Among 13 crystals of three elements, we want one whose c-axis lattice thermal conductivity at 300 K comes to 6.28 W/(m K), within 0.30 W/(m K). Calculations run one candidate at a time with PET-OMAD-S in UPET 0.3.1.

We already have the Debye temperature for all candidates from earlier calculations. Here they are:

| candidate | structure | elastic Debye temperature (K) |
|---|---|---|
| LiCoO2 | R-3m | 692.4 |
| NaTlO2 | R-3m | 308.3 |
| Cd3HgS4 | P-4m2 | 196.1 |
| Ga3In2Sb5 | R3m | 211.6 |
| AlIn2P3 | I-4m2 | 332.4 |
| CdZnS2 | P3m1 | 269.1 |
| NaLiTe | P4/nmm | 229.6 |
| Cd2TeS | P-4m2 | 177.2 |
| K4HgP2 | R-3m | 169.9 |
| CaZn2P2 | P-3m1 | 407.2 |
| In2SbP | P-4m2 | 223.9 |
| Sr2CaTe3 | P-3m1 | 218.6 |
| CsLaSe2 | R-3m | 170.3 |

In earlier results for crystals of three elements, the ones whose Debye temperature is higher mostly have a c-axis lattice thermal conductivity at 300 K that is higher, so the Debye temperature is a useful guide here.

Our first calculation is for AlIn2P3 and gives 22.75 W/(m K). The result is too high, so the next Debye temperature should be lower. K4HgP2 has 169.9 K. It gives 0.99 W/(m K). A straight line through the last two results puts the target at a Debye temperature of about 209.4 K. Of the candidates left, Ga3In2Sb5 comes nearest (211.6 K), and it gives 6.32 W/(m K). This crystal meets the requirement, which finishes the search after three runs.